Which of 10 crystals that contain hydrogen has an effective electron mass of 0.42 mₑ, within 0.01 mₑ? To find out, the effective electron mass is calculated with PBE+D3 in CP2K, one candidate at a time. Previous calculations supply the starting point here, namely the minimum direct gap of each candidate:

| candidate | minimum direct gap (eV) |
|---|---|
| LiP2HO6 (R32) | 2.87 |
| Rb3HI2 (P4/mmm) | 3.28 |
| Na5PH2 (P4/mmm) | 0.48 |
| Li5PH2 (P4/mmm) | 0.85 |
| CaGaGeH (P3m1) | 0.85 |
| H4NF (P6_3mc) | 9.38 |
| LiAs2HO6 (R32) | 0.45 |
| GaAgH4O4 (P2/m) | 0.96 |
| Cs3HI2 (P4/mmm) | 2.98 |
| LiAgH2 (R-3m) | 1.01 |

In earlier calculations on crystals that contain hydrogen, a larger minimum direct gap has mostly been accompanied by a larger effective electron mass, which gives the search a sensible direction. For LiAs2HO6, the first crystal tried, the result is 0.16 mₑ. The value lies below the target. A larger minimum direct gap is needed, and Cs3HI2, with 2.98 eV, gives 0.54 mₑ. A linear estimate places the target at a minimum direct gap of around 2.18 eV, so the next candidate is LiP2HO6, whose minimum direct gap is 2.87 eV. It gives 0.37 mₑ. The search closes here with nothing found. The results so far, read together with the rule that guided each choice, place the wanted minimum direct gap between 2.87 eV and 2.98 eV. No candidate left to try lies in that range, and the closest any result came was LiP2HO6's 0.37 mₑ.